Among 10 crystals of space group P-3m1, we seek one whose bulk modulus equals 183 GPa within 5 GPa, evaluating the candidates one after another with PET-OMat-S in UPET. The candidates and their mean nearest-neighbour distances, known from earlier calculations, are listed below.

```
candidate   mean nearest-neighbour distance (Å)
ZrTaAlC                                    2.40
Zn2SnTe2Se                                 2.88
Al6Co2Ni                                   2.44
CaLi2Ag3                                   2.77
Nb2GaAsS4                                  2.52
Mn9Cu3CN2                                  2.07
NiMoP2                                     2.34
Fe2Co3Pt                                   2.45
NiPd5Te6                                   2.77
YIn2N3                                     2.39
```

Since earlier results for crystals of space group P-3m1 show a larger mean nearest-neighbour distance mostly accompanying a lower bulk modulus, the search among them relied on this tendency. The first candidate is ZrTaAlC, whose bulk modulus comes out as 144 GPa. The value falls short of the target, so the next candidate has a smaller mean nearest-neighbour distance. This is NiMoP2, with 2.34 Å, and it gives 187 GPa. This is the crystal that was sought, and the search ends here.